This section identifies which of 13 crystals of three elements reaches a maximum zone-centre phonon frequency without LO shift of 369.2 cm⁻¹ to within 20.0 cm⁻¹. Each candidate is calculated in turn with PET-MAD-S 1.6 in UPET. For each candidate, the bulk modulus from earlier calculations is given below.

```json
[
  {"candidate": "CaCuAs", "structure": "P4/nmm", "bulk modulus (GPa)": 61.5},
  {"candidate": "Zr3HfN4", "structure": "R-3m", "bulk modulus (GPa)": 210.7},
  {"candidate": "CsTlBr2", "structure": "P-3m1", "bulk modulus (GPa)": 15.1},
  {"candidate": "TiAl4Cu", "structure": "Cmme", "bulk modulus (GPa)": 94.9},
  {"candidate": "PtSbAs", "structure": "P2_13", "bulk modulus (GPa)": 112.3},
  {"candidate": "Al5PC3", "structure": "P6_3mc", "bulk modulus (GPa)": 130.0},
  {"candidate": "Pt5SnPb", "structure": "P4/mmm", "bulk modulus (GPa)": 151.2},
  {"candidate": "TiNbSi2", "structure": "Pmmm", "bulk modulus (GPa)": 139.8},
  {"candidate": "Hg5SeS4", "structure": "I-4m2", "bulk modulus (GPa)": 52.4},
  {"candidate": "AlW2N", "structure": "P6_3/mmc", "bulk modulus (GPa)": 258.8},
  {"candidate": "Ge3SeS2", "structure": "P-3m1", "bulk modulus (GPa)": 57.1},
  {"candidate": "Ta4NbC5", "structure": "R-3m", "bulk modulus (GPa)": 246.8},
  {"candidate": "Al5In2As7", "structure": "I-4m2", "bulk modulus (GPa)": 64.6}
]
```

Earlier results for crystals of three elements show that those with a higher bulk modulus mostly have a higher maximum zone-centre phonon frequency without LO shift. This guides the choice of candidates. As the first candidate, CsTlBr2 has a maximum zone-centre phonon frequency without LO shift of 92.0 cm⁻¹. To raise the result, we select Al5PC3, with a higher bulk modulus of 130.0 GPa. Its value is 880.5 cm⁻¹. A straight line through the last two results puts the target at a bulk modulus of about 55.5 GPa. Of the remaining candidates, Ge3SeS2 comes nearest (57.1 GPa), and it gives 230.0 cm⁻¹. Drawing a straight line through the last two points gives a bulk modulus of about 72.7 GPa for the target. Al5In2As7, with 64.6 GPa, is the nearest of those left and gives 384.4 cm⁻¹. This matches the target of 369.2 cm⁻¹, so the search ends with this crystal.